The question considered here is which of 11 crystals of space group P4_2/mnm has a maximum zone-centre phonon frequency without LO shift of 697.0 cm⁻¹, within 20.0 cm⁻¹. The maximum zone-centre phonon frequency without LO shift is calculated for one candidate at a time with SevenNet-0 in SevenNet 0.13.0.

Listed below is the volume per atom of each candidate, as found in earlier calculations.

```
candidate	volume per atom (Å³)
CaTa2O6	12.95
Nb2CdSe6	26.17
MgNb2O6	11.91
TiO2	10.70
ZrO2	13.35
GeO2	9.75
SnO2	12.60
CaNb2Se6	27.21
MgNb2S6	21.65
MgNb2Se6	25.02
Li3AgO3	11.09
```

Among crystals of space group P4_2/mnm, a larger volume per atom has generally gone together with a lower maximum zone-centre phonon frequency without LO shift in earlier results, and the search makes use of this.

The first calculation concerns MgNb2O6, and the result is 813.2 cm⁻¹.

Being too high, this result points to a crystal with a larger volume per atom. The choice falls on ZrO2 (13.35 Å³), which yields 715.1 cm⁻¹.

Its value lies within the tolerance, and this crystal is accordingly the one that was sought. The search required two runs.